# Search over pressure for a target volume per atom of Li (bcc)

I wanted to find the pressure at which the volume per atom of Li (bcc) reaches 19.33 Å³, within 0.10 Å³, using PBE calculations in SIESTA 5.4.2. The available settings are limited to 0, 0.5, 1 and 2 GPa, and I have no runs at any other value.

I began with a run at 0 GPa, which gave 20.06 Å³.

The value so far is too high. Since pressure lowers the volume per atom, I moved to 0.5 GPa, which gave 19.38 Å³. The result lies within the tolerance of the target, so no further runs are needed.